A search for electron affinity among sheets that contain selenium

Here we search 15 sheets that contain selenium for an electron affinity of 4.73 eV, to within 0.07 eV. Each candidate is calculated in turn with PBE, using GPAW. For the record, PBE+D3(BJ) was used to relax the crystal structures before these values were calculated. The table below shows each candidate's band gap, as found in earlier calculations.

```
candidate                            form  band gap (eV)
WMoSe4                           2 layers          1.148
TiSeS                        single layer          0.469
Hf3TiSe7S                        2 layers          0.306
WSe2                             2 layers          1.267
WMoSe2S2                     single layer          1.546
Sc2CdSe4    parallel, Se over a deeper Se          1.282
W2TeSe3                          2 layers          1.018
PtSe2                            2 layers          0.208
PtSnSe4                          3 layers          0.372
ZrHf3Se4S4                       2 layers          0.504
Bi2Te2Se                         2 layers          0.481
BiSbSe3                      single layer          0.716
HfPt3Se8                     single layer          0.614
HfTiSe2S2                    single layer          0.000
BiSbTeSe2                        2 layers          0.557
```

Earlier results for sheets that contain selenium show that those with a larger band gap mostly have a smaller electron affinity, which helps guide the choice.

Candidate one is Hf3TiSe7S, and it gives 5.23 eV.

That is too high, so a crystal with a larger band gap is next: HfPt3Se8, whose band gap is 0.614 eV. It gives 4.51 eV.

Joining the last two results with a straight line suggests a band gap near 0.520 eV. Among those left, ZrHf3Se4S4 is nearest with 0.504 eV. It comes out at 5.20 eV.

The last two results, taken on a straight line, suggest a band gap of roughly 0.579 eV. Nearest to that among the rest is BiSbTeSe2 (0.557 eV), giving 4.73 eV.

This is the crystal we were looking for, found after four runs.